Which of 13 crystals that contain tin has a mean nearest-neighbour distance of 2.990 Å, to within 0.050 Å? To answer this, the mean nearest-neighbour distance is calculated with PBEsol in VASP 6.6.1 for one candidate at a time. Each candidate is listed below with its mean atomic mass, which does not need to be calculated.

```
candidate      structure  mean atomic mass (u)
Mg8Si3Sn           Pm-3m                    33
Mg4Si2GeSnO12         P1                    27
GeSn3O8              R3m                    46
FeCoSn2           P6/mmm                    88
Si2GeSnO8          I-4m2                    31
AgPd2Sn2            P3m1                   112
InAuSn2             P4mm                   137
Ni2CuAg3Sn2           Pm                    93
HfSnO4             F-43m                    60
CdCu2SnSe2S2          C2                    73
Li2MgSn         P6_3/mmc                    39
Y2ZnPdSn4         P4/mmm                   103
ZnAl2SnO6          P-6m2                    33
```

Earlier results for crystals that contain tin show that those with a higher mean atomic mass mostly have a larger mean nearest-neighbour distance, and this guides the choice of candidates.

1. Ni2CuAg3Sn2 is calculated first and gives 2.671 Å.
2. Being too low, this value points to a crystal with a higher mean atomic mass. AgPd2Sn2, with 112 u, is calculated next and gives 2.693 Å.
3. Since the value falls short of the target, the next candidate should have a higher mean atomic mass. The choice falls on InAuSn2 (137 u), which gives 3.045 Å.

The search concluded without a result after three runs. Taken together with the guiding criterion, the computed values indicate a mean atomic mass between 112 u and 137 u for the sought crystal, but no untried candidate lies within that range. Of the crystals studied, InAuSn2 came nearest, with 3.045 Å.